Finding the pressure that gives ZrNbCN (P4/mmm) a chosen lattice parameter c

The aim is to find the pressure at which the lattice parameter c of ZrNbCN (P4/mmm) reaches 4.4764 Å, within 0.0040 Å. Calculations with PBEsol in VASP answer this. Only the settings 0, 4, 8, 12 and 16 GPa are accessible in the calculations.

Starting at 0 GPa, the calculation returns 4.5423 Å. The last result was too high. The correction follows from the fact that pressure usually shortens the lattice parameters. The next run was made at 8 GPa. This gave 4.4988 Å. A linear estimate puts the target at roughly 12.1 GPa. The nearest setting, 12 GPa, gives 4.4789 Å. With this result, the target of 4.4764 Å is met within the tolerance. The search is complete.